Here is our question. At which pressure does the c-axis lattice thermal conductivity at 300 K of SiC (wurtzite) reach 467.58 W/(m K), within 5.00 W/(m K)? We answer it with PET-MAD-S 1.6+D3(BJ) calculations in UPET. Keep in mind that only a few settings are available. They are 0, 1.5, 3 and 6 GPa.

At 0 GPa, the first calculation yields 431.26 W/(m K).

A result that is too low at the outermost setting leaves only one direction open. The subsequent run therefore used 1.5 GPa, for which the value was 455.83 W/(m K).

We are getting closer. To reach the target, we go further, to 6 GPa. This yields 536.00 W/(m K).

Runs at 1.5 GPa and 6 GPa enclose the target. The next setting, 3 GPa, sits between them. It yields 481.55 W/(m K).

Between 1.5 GPa and 3 GPa there are no more settings to try. The target of 467.58 W/(m K) sits between their two results. Both results fall outside the tolerance. We report 1.5 GPa as the closest, with 455.83 W/(m K). A straight line through both results meets the target near 2.2 GPa.